Calculations with PBE+D3(BJ) in VASP 6.6.1 determine the biaxial strain in the (0001) plane at which the in-plane stress of HfS2 (CdI2 type) comes to 4.77 GPa, within 0.50 GPa. Runs are available only at -3, -1.5, +1.5 and +3 %.

The run at +1.5 % comes first and gives 2.42 GPa.

So far the value was too low. The next setting, +3 %, lies on the side indicated by the fact that more stretching needs more tensile stress. Its result was 4.58 GPa.

This is within the tolerance. The search ends after two runs.